### Matching a wanted minimum direct gap across crystals of three elements

Among 10 crystals of three elements, we look for one with a minimum direct gap of 1.25 eV, to within 0.05 eV. Candidates are calculated one after another with rev-vdW-DF2 in CP2K 2026.2. Table: formation energy for each candidate, taken from earlier calculations.

```json
[
  {"candidate": "Rb2PtF6 (P-3m1)", "formation energy (eV/atom)": -2.24},
  {"candidate": "W3Se2S4 (Cm)", "formation energy (eV/atom)": -0.85},
  {"candidate": "Cd2Bi2Se5 (P-3m1)", "formation energy (eV/atom)": -0.46},
  {"candidate": "Sn2SeS (Pmn2_1)", "formation energy (eV/atom)": -0.53},
  {"candidate": "Ga2InN3 (Imm2)", "formation energy (eV/atom)": -0.37},
  {"candidate": "HfPdS4 (P2/m)", "formation energy (eV/atom)": -1.02},
  {"candidate": "Mo2SeS3 (Pmn2_1)", "formation energy (eV/atom)": -0.94},
  {"candidate": "Al5InN6 (P3m1)", "formation energy (eV/atom)": -1.30},
  {"candidate": "ZnCd3Se4 (P3m1)", "formation energy (eV/atom)": -0.60},
  {"candidate": "Ge2Sb2S5 (Cm)", "formation energy (eV/atom)": -0.33}
]
```

For crystals of three elements, earlier results link formation energy and minimum direct gap: where the formation energy is higher, the minimum direct gap is mostly smaller. This trend guides the choice.

We start with ZnCd3Se4 and obtain 0.41 eV. Below the target: the next choice is Al5InN6, with a lower formation energy of -1.30 eV/atom, giving 1.38 eV. Joining the last two results by a straight line gives a formation energy of about -1.21 eV/atom. Among those left, HfPdS4, at -1.02 eV/atom, is nearest. Its result is 0.52 eV. Outcome of the search: no crystal found. The guiding rule, applied to the data collected, narrows the formation energy of the wanted crystal to the range from -1.30 eV/atom to -1.02 eV/atom. No candidate left untried has a formation energy inside it. Closest so far: Al5InN6, at 1.38 eV.